Calculations with mBEEF in VASP determine the share of Fe replaced by Mg at which the density of FeO (rock salt) comes to 6.13 g/cm³, within 0.10 g/cm³. The available settings are limited to 0, 25, 50, 75 and 100 %.

The search starts at 75 %, which gives 4.24 g/cm³. Too low, but the direction is not yet known, so the next run is at 50 %. It gives 4.86 g/cm³. The direction was correct, the step too short. A run at 25 % gives 5.46 g/cm³. Still short of the target after a step in the right direction, the search moves on to 0 %: 6.11 g/cm³. At 0 %, the value 6.11 g/cm³ lies within the tolerance, and the search ends after four runs.